Matching a required band gap within a set of crystals that contain nitrogen

Candidates: 14 crystals that contain nitrogen. Wanted: a band gap of 2.12 eV, allowing 0.09 eV. Each is calculated in turn with PBEsol in GPAW. These calculations use geometries relaxed earlier with r2SCAN.

The table gives the mean atomic mass of every candidate, already known before the search.

| candidate | mean atomic mass (u) |
|---|---|
| Cd2Ge2Br3N3 (R3) | 65 |
| GaBAsN (Pmn2_1) | 42 |
| ZnGaNO (Pmc2_1) | 41 |
| Si2N2O (Cmc2_1) | 20 |
| Hf3TiNb2N6 (C2/m) | 71 |
| ScAl2Ga2InN6 (Cm) | 36 |
| In3BN4 (Pm) | 51 |
| Sc2AlN3 (C2/m) | 26 |
| CdCN2 (R-3m) | 38 |
| Nb2CN (P4/mmm) | 53 |
| Ge5SnN8 (R-3m) | 42 |
| ZrHfTi6N8 (P2/m) | 42 |
| Zn2CdC3N6 (C2/m) | 30 |
| ScAl2In3N6 (Cm) | 44 |

Within crystals that contain nitrogen, earlier results suggest that a higher mean atomic mass mostly means a smaller band gap. Candidates picked with that in mind.

The first crystal calculated is Ge5SnN8, giving 1.33 eV. That is below the target. Moved to a lower mean atomic mass with ScAl2Ga2InN6, at 36 u. Result: 1.99 eV. Too low, so next a crystal with a lower mean atomic mass: Zn2CdC3N6 (mean atomic mass 30 u), which gives 2.10 eV. Match found: this is the crystal that was looked for. Search closed.